**Screening crystals of space group P3m1 for a target elastic constant C13**

Using PET-OMAD-S in UPET, we calculate the elastic constant C13 of 12 crystals of space group P3m1 one by one until one reaches 49 GPa within 4 GPa.

From earlier calculations, the mean nearest-neighbour distance of each candidate is known:

```
candidate     mean nearest-neighbour distance (Å)
Cd2PI                                       2.588
MgCd3Te2S2                                  2.594
Ti2NbCN2                                    2.119
YScInN3                                     2.308
SrMgCuSb2                                   2.837
CaAl2SiPb                                   2.677
In3Sb2P                                     2.681
NbSi4C5                                     1.912
SiGe11                                      2.438
InBSb2                                      2.426
Cd6Te2SeS3                                  2.588
ZnCd3Hg2Se5S                                2.574
```

The choice follows a trend in earlier results for crystals of space group P3m1: a larger mean nearest-neighbour distance usually comes with a lower elastic constant C13.

1. The search starts with MgCd3Te2S2 and yields 35 GPa.
2. Since the value lies below the target, we choose a smaller mean nearest-neighbour distance and calculate ZnCd3Hg2Se5S (2.574 Å), which gives 39 GPa.
3. The value falls short, so we move to SiGe11, with a smaller mean nearest-neighbour distance of 2.438 Å. It returns 31 GPa.
4. The rule of thumb fails for SiGe11, whose result moves away from the target, showing that the mean nearest-neighbour distance does not settle everything. The search proceeds. Since the value lies below the target, we choose a smaller mean nearest-neighbour distance and calculate YScInN3 (2.308 Å), which gives 93 GPa.
5. A linear estimate from the last two results suggests a mean nearest-neighbour distance of about 2.400 Å. Among those left, InBSb2 is closest with 2.426 Å. Its result is 49 GPa.

The search therefore ends with this crystal after five runs.